## Finding the pressure that gives CaCuO2 (P4/mmm) a chosen product of resistivity and mean free path

The question here is at which pressure the product of resistivity and mean free path of CaCuO2 (P4/mmm) reaches 18.01 ×10⁻¹⁶ Ω m², to within 0.10 ×10⁻¹⁶ Ω m². We answer it with PBEsol calculations in VASP 6.6.1. We can run calculations at 0, 5, 10 and 20 GPa and at no other settings.

The first run, at 0 GPa, gives 18.33 ×10⁻¹⁶ Ω m².

The first run used the setting at one end of the range, and its value came out too high. That leaves only the settings on one side, so 10 GPa is tried next. It gives 17.31 ×10⁻¹⁶ Ω m².

The linear estimate based on the last two results is about 3.1 GPa, so the next run is at 5 GPa, the nearest available setting. It gives 17.79 ×10⁻¹⁶ Ω m².

Between the neighbouring settings 0 GPa and 5 GPa the result crosses 18.01 ×10⁻¹⁶ Ω m², but neither run is within the tolerance, so no available setting will do. The closest result is 17.79 ×10⁻¹⁶ Ω m², from 5 GPa. A linear estimate places the target at about 3.0 GPa.